I searched for the biaxial strain in the (010) plane that gave SiGeN2O (Cc) a band gap of 5.45 eV within 0.05 eV, calculating each setting with HSE06@PBE in GPAW. All structures had been relaxed with PBEsol first, and the calculations here were done on those. Runs were possible at -3, -1.5, 0, +1.5 and +3 % and at no other settings.

At +1.5 %, the first result was 5.15 eV. This was too low. With only one result I could not tell which way to move, so the second run was at -1.5 %, giving 5.61 eV. A linear estimate from the previous two points gave about -0.5 %. I ran the nearest available setting, 0 %, which gave 5.42 eV. Since that was close enough to 5.45 eV, no further runs were needed.

For reference, these were all the runs, in the order they were done:

```
strain (%)	band gap (eV)
1.5	5.15
-1.5	5.61
0	5.42
```